### Screening crystals of space group P6_3/mmc by Debye temperature

Which of 17 crystals of space group P6_3/mmc has a Debye temperature of 636.3 K, within 20.0 K? We calculate the Debye temperature for one candidate at a time, using PBEsol in the unnamed plane-wave code. The mean atomic mass of every candidate is known beforehand and is shown below.

```
candidate  mean atomic mass (u)
ScInCu                       74
Ti2Zn                        54
LiAgGe                       62
CdWN2                        81
Al3Rh                        46
Rb3W2Cl9                     67
Zr2SnC                       78
Nb2Al3Ni                     54
Ge                           73
BaAgBi                      151
AlCuO2                       31
Ta2Al3Ir                    106
Ta2Al3Ni                     84
MnPtGe                      108
Zr2GaC                       66
MnAl2Si                      34
ZrInNi2                      81
```

For crystals of space group P6_3/mmc, earlier results suggest a pattern. Where the mean atomic mass is higher, the Debye temperature is mostly lower. We let this guide the search.

1. We begin with Ta2Al3Ir. Its Debye temperature comes out as 418.7 K.
2. That is too low, so next we pick a crystal with a lower mean atomic mass: LiAgGe, at 62 u. It gives 244.2 K.
3. The rule of thumb fails for LiAgGe. Its result lies further from the target, so the mean atomic mass does not tell the whole story. We go on. We are below the target, so the next crystal should have a lower mean atomic mass. AlCuO2 fits, with 31 u, and gives 623.1 K.

That is close enough to 636.3 K, and the search ends with this crystal.